### Finding the pressure that gives ZrSiO4 (I4_1/amd) a chosen density

At what pressure does the density of ZrSiO4 (I4_1/amd) come to 5.5 g/cm³, give or take 0.1 g/cm³? This search answers the question with PBE calculations run in the unnamed code. Runs are available at 0, 9, 30, 60 and 75 GPa and at no other settings.

At 0 GPa, the starting point, the calculation yields 4.5 g/cm³. The value obtained so far is too low. Since pressure raises the density, the next run uses 9 GPa, which gives 4.7 g/cm³. The result moved the right way but is still short of the target, so we go on to 30 GPa, which gives 5.1 g/cm³. A straight line through the last two runs reaches the target at about 51.0 GPa. The nearest available setting is 60 GPa, which gives 5.5 g/cm³. The result is close enough to the target of 5.5 g/cm³, and no further runs are needed.